**A wanted minimum direct gap among crystals that contain vanadium**

A minimum direct gap of 2.0 eV is wanted, within 0.1 eV. The candidates are 10 crystals that contain vanadium. Each is calculated in turn, with r2SCAN+rVV10 in VASP. Before these calculations, the structures had been relaxed with PBE+D3(BJ).

The table below gives the known mean atomic mass of every candidate.

| candidate | structure | mean atomic mass (u) |
|---|---|---|
| TaVMo2O11 | R3m | 40 |
| LaVAs2Cl2 | Pm | 68 |
| VAsO5 | Pmn2_1 | 29 |
| YVBr2N2 | R3m | 55 |
| TaVO5 | P2_1/m | 45 |
| ScVAs2Cl2 | Pm | 53 |
| LuVAs2Cl2 | Pm | 74 |
| V2O5 | P-1 | 26 |
| V2O5 | P2_1/m | 26 |
| TaVSe5 | Pm | 90 |

The choice is guided by earlier results for crystals that contain vanadium. In these, a higher mean atomic mass mostly went with a smaller minimum direct gap.

The first choice is V2O5 (P-1), with a result of 2.2 eV.

The value is too high. The next candidate, VAsO5, has a higher mean atomic mass (29 u). For it, 2.0 eV is obtained.

This crystal is accordingly the one looked for, and no further crystals are examined.